The task is to find the strain along [010] under uniaxial stress at which Si2CSO (Cc) has an effective hole mass of 1.228 mₑ, to within 0.009 mₑ. The answer is sought through WC calculations in SIESTA. Before these calculations, the structures were relaxed with PBEsol. Calculations are available at the following settings only: -2.4, -1.6, -0.8 and 0 %.

A first run at 0 % gives 1.324 mₑ. At the extreme setting used first, the value was too high. This leaves only the settings on one side to be tried. The run at -0.8 % gives 1.228 mₑ. The target of 1.228 mₑ is met at -0.8 %, with 1.228 mₑ, after two runs.